# Finding the biaxial strain in the (001) plane that gives Ir (fcc) the wanted Fermi velocity

Goal: find the biaxial strain in the (001) plane at which Ir (fcc) has a Fermi velocity of 8.129 ×10⁵ m/s, give or take 0.030 ×10⁵ m/s. Method: PBEsol in the unnamed code. The settings we could run are -1.5, 0, +1.5 and +3 %. Nothing in between was computed.

Starting point +3 %, result 7.465 ×10⁵ m/s.

First run: an extreme setting, and the value is too low. There is nothing further out in that direction, so the search moves the other way. 0 % gives 8.023 ×10⁵ m/s.

The last step went the right way but not far enough, so next is −1.5 %, further on. It gives 8.188 ×10⁵ m/s.

Neither −1.5 % nor 0 % gets within the tolerance, although the target of 8.129 ×10⁵ m/s lies between their results and the two settings are neighbours. Closest result: 8.188 ×10⁵ m/s, from −1.5 %. By linear interpolation the target corresponds to about −1.0 %.